# Finding a crystal with a chosen Young's modulus among crystals of space group Imm2 that contain antimony

We search 13 crystals of space group Imm2 that contain antimony for a Young's modulus of 53.68 GPa, allowing 2.00 GPa either way. One candidate at a time, the Young's modulus is calculated with PET-MAD-S 1.6 in UPET.

Here are the values of formation energy for the candidates, known from earlier calculations.

```
candidate     formation energy (eV/atom)
Al5SbP4                          −0.5977
B5SbP4                           −0.2683
AlGa2Sb2As                       −0.3128
Al3Sb2As                         −0.3595
Ga5Sb3P2                         −0.2966
GaIn4Sb5                         −0.2300
Al5Sb2As3                        −0.4464
GaInTlSb3                        −0.1151
In5Sb2As3                        −0.3076
In5Sb3P2                         −0.2563
AlIn2SbP2                        −0.3390
Al2Ga3Sb2As3                     −0.3917
Al3SbAsP                         −0.4861
```

Among crystals of space group Imm2 that contain antimony, a higher formation energy usually goes with a lower Young's modulus, according to earlier results. This helps us decide which candidate to try next.

Starting with In5Sb3P2, we find a Young's modulus of 61.42 GPa.

The result is above the target. We therefore move to a higher formation energy and try GaIn4Sb5 (−0.2300 eV/atom), which gives 57.50 GPa.

The value lies above the target, so we turn to GaInTlSb3, whose formation energy of −0.1151 eV/atom is higher. It comes out at 53.83 GPa.

That makes this crystal the one we wanted, and the search is done.